The aim is to locate the biaxial strain in the (0001) plane for which SiSn7 (P3m1) has a volume per atom of 32.35 Å³, accurate to 0.08 Å³, and VASP calculations at the SCAN level serve this purpose. Because runs can be performed only at -1.5, -0.75, 0, +0.75 and +1.5 %, the discussion that follows is confined to these settings.

At 0 %, the initial calculation yields 33.13 Å³. The result so far was too high, and since stretching a crystal usually gives it more volume, the next run used −0.75 %, which gave 32.74 Å³. On a linear estimate the target lies at about −1.50 %, and at −1.5 %, the nearest setting available, one obtains 32.36 Å³. Since this meets the target of 32.35 Å³ within the tolerance, the search ended here, having required three runs in all.